A value of the biaxial strain in its plane is looked for at which the mean nearest-neighbour distance of SiP (single layer) lies within 0.0010 Å of 2.2694 Å. The calculations are done in UPET 0.3.1 with PET-OMat-S. Runs are restricted to a fixed set of settings, namely -2, -1, 0, +1 and +2 %.

The search is started at +1 %, where 2.2847 Å is obtained. A value that is too high has been obtained. As stretching a crystal usually moves its atoms apart, the next run is made at -1 %. This run yields 2.2698 Å. The required accuracy has been reached, and the search is finished with two runs.